Matching a given mean nearest-neighbour distance among crystals of three elements

The mean nearest-neighbour distance of 13 crystals of three elements is calculated one candidate at a time, with PBEsol+U in Quantum ESPRESSO, until one comes within 0.030 Å of 2.043 Å.

The following table gives the known mean atomic mass of every candidate.

| candidate | structure | mean atomic mass (u) |
|---|---|---|
| TiGeO4 | F-43m | 30.7 |
| MgTiO3 | R3c | 24.0 |
| MgZnO2 | P-4m2 | 30.4 |
| ScAgO2 | R-3m | 46.2 |
| MgTiO3 | R3m | 24.0 |
| BaTiSe3 | P3m1 | 84.4 |
| ZnCd3S4 | P-43m | 66.4 |
| InCuO2 | R-3m | 52.6 |
| InCuO2 | P6_3/mmc | 52.6 |
| ScAuO2 | R-3m | 68.5 |
| BaTiO3 | R3m | 46.6 |
| MgZnO2 | P3m1 | 30.4 |
| ZnHgSe2 | P3m1 | 106.0 |

Earlier results for crystals of three elements show that a higher mean atomic mass mostly goes with a larger mean nearest-neighbour distance. This tendency guided the choice of candidates.

1. ZnHgSe2 is calculated first and gives 2.507 Å.
2. Since the result is too high, ZnCd3S4 is chosen next for its lower mean atomic mass of 66.4 u. Its calculated value is 2.415 Å.
3. To lower the result, a candidate with a lower mean atomic mass is selected: TiGeO4 (30.7 u), giving 1.749 Å.
4. The straight line through the two latest results indicates a mean atomic mass of about 46.5 u. Among those left, BaTiO3, at 46.6 u, is nearest. It yields 2.090 Å.
5. A straight line through the last two results puts the target at a mean atomic mass of about 44.4 u. Of the remaining candidates, ScAgO2 comes nearest, with 46.2 u, and gives 2.068 Å.

Its value lies within the tolerance, and it is thus the crystal sought.